This search goes through 14 crystals that contain gallium to find a minimum direct gap of 1.8 eV within 0.1 eV. The calculations use mBJ in VASP, one candidate at a time. All crystal structures had previously been relaxed using r2SCAN.

The mean atomic mass is available for all candidates and appears in the following table.

```
candidate      structure  mean atomic mass (u)
AlGa2As3              Cm                 65.20
GaInS3          P6_3/mmc                 56.14
AlGaCu2Te2Se2         C2                 79.62
Al4Ga2As3P3           Pm                 47.09
AlGa5N6               R3                 38.30
Sc2AlGaO6             Cm                 28.26
GaN             wurtzite                 41.87
Sc2AlGaSe6            Cm                 66.04
GaAsS4               I-4                 45.48
AlGaIn2S5O            Cm                 50.26
Sc2AlGaS6             Cm                 37.90
GaInO3              C2/m                 46.51
Ga2In3Sb5             Cm                109.27
Al3Ga2P5             R3m                 37.53
```

Earlier results are available for crystals that contain gallium. They show that the minimum direct gap mostly falls as the mean atomic mass rises, so a higher mean atomic mass points to a smaller minimum direct gap. This guides the selection. The first calculation, for GaN, gives 3.1 eV. Too high a result calls for a higher mean atomic mass. The candidate AlGa2As3, at 65.20 u, gives 1.7 eV. The result agrees with the target of 1.8 eV within the tolerance. This crystal is the one looked for.